The aim is to find the pressure at which the mean nearest-neighbour distance of Cu3SeO2 (P-6m2) reaches 1.949 Å, to within 0.001 Å. The mean nearest-neighbour distance is calculated with PBEsol in SIESTA 5.4.2. Calculations are available only at the following settings: 0, 2.5, 5 and 7.5 GPa.

The search begins at 0 GPa, which gives 1.957 Å. Because pressure usually brings the atoms closer together, a value that is too high points the search towards 5 GPa, where the result is 1.941 Å. A linear estimate from the last two runs puts the target at about 2.5 GPa. The closest setting available is 2.5 GPa, and it gives 1.949 Å. That is close enough to 1.949 Å, and no further runs are made. In total three runs were needed.